**Which of the point defects in crystals that contain titanium has the wanted substitution energy**

Search among 15 point defects in crystals that contain titanium for one with a substitution energy of 8.8 eV, with a tolerance of 0.2 eV. The substitution energy of each candidate is calculated in turn, with r2SCAN+SOC in the unnamed plane-wave code.

Previous calculations give these distances to the site's neighbours for the candidates.

| candidate | crystal structure | defect | mean distance to neighbours (Å) |
|---|---|---|---|
| Ti2SbP | P6_3/mmc | Sn-doped, cell of 32 atoms | 2.840 |
| TiS | NiAs type | V-doped, cell of 36 atoms | 2.450 |
| Ti6SiGe2 | P-62m | Sb-doped, cell of 54 atoms | 2.689 |
| Ti2O3 | R-3c | Pb-doped, cell of 40 atoms | 2.403 |
| PbTiO3 | P4mm | Pt-doped, cell of 30 atoms | 1.998 |
| TiCoSi | P-62m | Hf-doped, cell of 27 atoms | 2.843 |
| Ti2InN | P6_3/mmc | Ga-doped, cell of 32 atoms | 2.987 |
| Ti2Sn | P6_3/mmc | Bi-doped, cell of 36 atoms | 2.961 |
| TiN | rock salt | La-doped, cell of 54 atoms | 2.340 |
| TiNbAl2Ru4 | R-3m | Hf-doped, cell of 32 atoms | 2.681 |
| TiCr2 | cubic Laves | Nb-doped, cell of 24 atoms | 2.874 |
| TiAlCu2 | Heusler | Zr-doped, cell of 32 atoms | 2.685 |
| TiTa2Si2 | P4/mbm | Sb-doped, cell of 30 atoms | 2.719 |
| Ti3In | P6_3/mmc | Pb-doped, cell of 24 atoms | 2.963 |
| Ti3WC4 | R-3m | Zr-doped, cell of 32 atoms | 2.243 |

Guiding the choice: in earlier results for point defects in crystals that contain titanium, those with a larger distance to the site's neighbours mostly had a lower substitution energy.

A first calculation on Hf-doped TiNbAl2Ru4 returns 0.0 eV. Below target, so the next pick is Pt-doped PbTiO3, whose distance to the site's neighbours, 1.998 Å, is smaller. Result: 8.8 eV. This is the crystal we were looking for, so the search stops here.